The question is which biaxial strain in the (100) plane gives Na2Ag3Cl5 (C2/m) a volume per atom of 20.347 Å³, within 0.020 Å³. Runs at several settings with PBEsol in the unnamed code answer it. For reference, the available settings are -3, -2, -1 and 0 %, and no others.

Starting at 0 %, the calculation gives 20.831 Å³. The value so far is too high. Since stretching a crystal usually gives it more volume, the next run moves to -1 %, which gives 20.672 Å³. A linear estimate from the last two runs puts the target near -3.0 %. The closest setting that can be used is -3 %, and it gives 20.351 Å³. This lies within the tolerance, so the search ends after three runs.